The formation energy of crystals of four elements: a search for a target value

Here we search among crystals. There are 12 crystals of four elements to choose from. We want a formation energy of -1.576 eV/atom (within 0.100 eV/atom). Each calculation uses SIESTA with PBEsol and covers one candidate. Before we start, here is the mean nearest-neighbour distance of each candidate, taken from earlier calculations.

```
candidate,mean nearest-neighbour distance (Å)
MnCoPtRu (P4mm),2.5422
RuW2MoC4 (Pmm2),2.1681
TiPd3Si3Ge (Pm),2.5001
NaLaHf2O6 (P4/mmm),2.1909
LuYAl2O6 (Imm2),1.9514
Na2NbAuO4 (P-6m2),2.0573
YScAl2O6 (P-3m1),1.9270
Sr2ZrHfO6 (I4/m),2.1738
YVCoAu (Amm2),2.4630
ZrHfCN (P2/m),2.2906
Hf2SiGeO8 (I-4),1.7973
AlGaAg2Te4 (I-4),2.6664
```

Among crystals of four elements, a larger mean nearest-neighbour distance mostly goes with a higher formation energy. This guides our choice.

Our first calculation is for AlGaAg2Te4. It gives -0.198 eV/atom. Since the value exceeds the target, the next candidate should have a smaller mean nearest-neighbour distance. This is YVCoAu, at 2.4630 Å, which yields -0.025 eV/atom. This is a setback. YVCoAu took us away from the target, against the rule of thumb. The mean nearest-neighbour distance alone does not decide the result. We go on. Since the value exceeds the target, the next candidate should have a smaller mean nearest-neighbour distance. This is NaLaHf2O6, at 2.1909 Å, which yields -3.480 eV/atom. A linear estimate gives a mean nearest-neighbour distance of about 2.3409 Å. We choose ZrHfCN, whose mean nearest-neighbour distance of 2.2906 Å is the closest remaining. The calculation gives -1.654 eV/atom. So this is the crystal that matches the target of -1.576 eV/atom. The search ends.